Locating a crystal with a chosen band gap among crystals of space group Cm that contain nitrogen

The question here is which of 13 crystals of space group Cm that contain nitrogen has a band gap of 2.018 eV to within 0.080 eV. We calculate the band gap candidate by candidate with LDA, using Quantum ESPRESSO. Before the calculations reported here, each structure was relaxed with PBE.

Below, the candidates are listed together with their known mean atomic mass.

| candidate | mean atomic mass (u) |
|---|---|
| Y2Sc3InN6 | 43 |
| AlGa5N6 | 38 |
| GaIn5As2N4 | 71 |
| Nb4C4N | 48 |
| Y2GaInN4 | 52 |
| Al2In4P3N3 | 54 |
| Hf2CN | 96 |
| Al2B3N5 | 16 |
| Sc2AlGaIn2N6 | 42 |
| Y2ScInN4 | 49 |
| YSc2AlIn2N6 | 43 |
| Sc2AlIn3N6 | 45 |
| GaIn5N6 | 61 |

For crystals of space group Cm that contain nitrogen, earlier results indicate that the band gap is mostly smaller where the mean atomic mass is higher. We rely on this when choosing candidates.

For YSc2AlIn2N6, the first candidate, we obtain 1.608 eV. The result falls short of the target, which points to a lower mean atomic mass. We therefore take Sc2AlGaIn2N6 (42 u) and obtain 1.610 eV. This is too low, so we turn to a crystal with a lower mean atomic mass: AlGa5N6, whose mean atomic mass is 38 u. It gives 2.062 eV. That result lies within the tolerance, which makes this crystal the one sought. The search took three runs in total.